Among 11 crystals that contain iodine, we search for one with a density of 14.9 g/cm³ within 0.3 g/cm³. Candidates are computed one by one using PBE in the unnamed code.

Each candidate's mean atomic mass, available beforehand, is tabulated below.

| candidate | structure | mean atomic mass (u) |
|---|---|---|
| PbI3 | P6/mmm | 147.0 |
| CrI | CsCl type | 89.4 |
| NbI | P6_3/mmc | 109.9 |
| NaAg2I3 | P6/mmm | 103.2 |
| MgI2 | P-1 | 92.7 |
| Na4BI | F-43m | 38.3 |
| GeI | R-3m | 99.8 |
| Hf2I3 | P-3m1 | 147.5 |
| W2I | Immm | 164.9 |
| TaI | P6/mmm | 153.9 |
| Cs2PbI2Cl2 | I4/mmm | 114.0 |

Among crystals that contain iodine, a higher mean atomic mass has mostly gone with a higher density in earlier results. The choice of candidates follows this trend.

First in line is CrI, with a density of 5.5 g/cm³. A higher mean atomic mass is needed, and W2I (164.9 u) is calculated next, returning 14.8 g/cm³. The result matches the target of 14.9 g/cm³, so this crystal is the one sought.